For NaI (rock salt), where does the lattice parameter a hit 6.28 Å, to within 0.02 Å, as we vary the pressure? We find out with r2SCAN in GPAW. What we have to work with is a fixed set of settings, namely 0, 1, 2, 3 and 4 GPa.

We start at 0 GPa, which gives 6.47 Å. The value so far is too high, and since pressure usually shortens the lattice parameters, the next setting to try is 2 GPa, which gives 6.27 Å. That is within the tolerance of the target, so the search stops here. Interpolated between the runs, the setting for exactly 6.28 Å would be about 1.90 GPa.